## Which of the oxygen-doped crystals that contain carbon has the wanted substitution energy

The task: find, among 14 oxygen-doped crystals that contain carbon, a crystal whose substitution energy equals -4.197 eV to within 0.100 eV. PBEsol calculations in VASP handle one candidate at a time.

We start from the change in volume per atom of the candidates, which earlier calculations provide and the following table shows.

| candidate | crystal structure | defect | change in volume (%) |
|---|---|---|---|
| Nb2W3C2N3 | P3m1 | O-doped, cell of 40 atoms | -0.1 |
| Zr4C3N | R-3m | O-doped, cell of 32 atoms | 0.1 |
| HfTa4NbC6 | P2/m | O-doped, cell of 24 atoms | 0.3 |
| TiC | rock salt | O-doped, cell of 32 atoms | -0.2 |
| Zr4Al2CN | P-3m1 | O-doped, cell of 32 atoms | -1.1 |
| HfNbCN | P-6m2 | O-doped, cell of 32 atoms | -0.3 |
| TaW3C4 | Pmm2 | O-doped, cell of 32 atoms | -0.2 |
| TaNbCN | P3m1 | O-doped, cell of 32 atoms | 0.0 |
| Zr3CN2 | I4/mmm | O-doped, cell of 30 atoms | 0.1 |
| MgZrInC | P-6m2 | O-doped, cell of 32 atoms | -1.0 |
| Hf4C3N | R-3m | O-doped, cell of 32 atoms | -0.5 |
| Ta3Nb3B4C2 | P-3m1 | O-doped, cell of 36 atoms | 0.5 |
| HfTiC2 | P4/mmm | O-doped, cell of 32 atoms | 0.0 |
| Ta4W2CN5 | Pm | O-doped, cell of 24 atoms | 0.4 |

We let earlier results guide the choice: for oxygen-doped crystals that contain carbon, the substitution energy is mostly higher where the change in volume per atom is larger. The first candidate is O-doped Zr3CN2, and its substitution energy comes out as -1.689 eV. Since the value is too high, we choose O-doped MgZrInC, with a smaller change in volume per atom of -1.0 %, and obtain -4.244 eV. With this the target -4.197 eV is reached, and this crystal is our answer. The search uses two runs.